At what strain along [111] under uniaxial stress does InSb (zinc blende) have a density of 5.682 g/cm³, within 0.005 g/cm³? PBEsol runs in ABINIT are used to find out. The available settings are -1.6, -0.8, 0, +0.8 and +1.6 %, and nothing in between can be run.

The first run, at 0 %, gives 5.662 g/cm³. Current value: too low. It is known that stretching a crystal usually lowers its density. Accordingly, −1.6 % comes next and gives 5.707 g/cm³. The last two results, joined by a straight line, point to about −0.71 %. At −0.8 %, the closest setting, the value is 5.684 g/cm³. This lies within the tolerance. Done in three runs.